The aim is to set the thickness of a film with (110) faces so that Cr2Al (I4/mmm) reaches a surface energy of 2.84 J/m², to within 0.02 J/m². Calculations with SevenNet-l3i5 in SevenNet are used for this. The available settings are 4.1, 6.2, 8.3 and 10.3 Å. No others can be run.

The first run is at 8.3 Å. It gives 2.73 J/m². That is too low. A second point is needed to see the trend. At 6.2 Å the value is 2.63 J/m². That took us further from the target. A run on the other side, at 10.3 Å, gives 2.83 J/m². That lies within the tolerance. The search is complete after three runs.

Here are all the runs from this section, listed in the order they were made.

```
thickness (Å)  surface energy (J/m²)
8.3                             2.73
6.2                             2.63
10.3                            2.83
```